The task here is to pick out, from 9 crystals of four elements, one with a density of 5.268 g/cm³ to within 0.080 g/cm³. The density is calculated one crystal after another, using PBE in Quantum ESPRESSO 7.5. The mean atomic mass is already known for each candidate:

| candidate | mean atomic mass (u) |
|---|---|
| BaZr2SnO6 (I-42m) | 53 |
| Cd4Te2SeS (R3m) | 102 |
| AlIn2Sb2P (I-4m2) | 89 |
| Al3GaAs2N2 (Cmm2) | 41 |
| YSc4GaN6 (P2/m) | 35 |
| Y3Sc4InN8 (Pm) | 42 |
| HfZn4SiO8 (I-4) | 43 |
| Mn2Cd2Te3Se (P3m1) | 100 |
| LaY3B4O12 (R32) | 32 |

Past results on crystals of four elements point one way. A higher mean atomic mass usually comes with a higher density, and that helps decide what to try.

Candidate 1 is AlIn2Sb2P, with a density of 4.778 g/cm³.

That's too low, so next is a crystal with a higher mean atomic mass: Cd4Te2SeS, at 102 u. It gives 5.285 g/cm³.

This crystal fits the target of 5.268 g/cm³. The search ends here.